Among 8 crystals that contain carbon, one with a mean nearest-neighbour distance of 2.2977 Å is sought. The tolerance is 0.0200 Å. Candidates are calculated one after the other with LDA in CP2K.

The mean atomic mass needs no calculation here. The known values are listed below.

```
candidate          mean atomic mass (u)
Si5Ge3PbC3 (Cm)                      50
ZrC (rock salt)                      52
Si3GeC4 (P3m1)                       26
Si11C (P3m1)                         27
Ti2SnC (P6_3/mmc)                    57
SiC (Cc)                             20
Zr2CN (Pmmn)                         52
Si3C (P3m1)                          24
```

Earlier results cover crystals that contain carbon. In them, a larger mean nearest-neighbour distance usually accompanies a higher mean atomic mass. That trend guides which candidate comes next.

First candidate: Si3C. The calculation gives 2.0024 Å. The value falls short. A higher mean atomic mass should help. Si5Ge3PbC3 has 50 u and gives 2.0401 Å. That is too low. The next candidate has a higher mean atomic mass. It is Ti2SnC, with a mean atomic mass of 57 u. It gives 2.3039 Å. The match is found. The search ends here, after three runs.